This part asks at which biaxial strain in the (11-20) plane the density of NaCNO (R3m) comes to 1.986 g/cm³, with a tolerance of 0.004 g/cm³. To answer this, calculations were run with r2SCAN in VASP 6.6.1. No settings other than -2, -1, 0, +1 and +2 % can be used in the calculations.

A first run is made at -1 %, and it gives 1.978 g/cm³.

At this stage the value is too low. Since stretching a crystal usually lowers its density, the search moved to -2 %, and the calculation there gave 1.996 g/cm³. The target of 1.986 g/cm³ lies between the results for -2 % and -1 %, which are neighbouring settings, but neither result is within the tolerance. The closest is -1 %, with 1.978 g/cm³. A straight line between the two results reaches the target at about -1.4 %.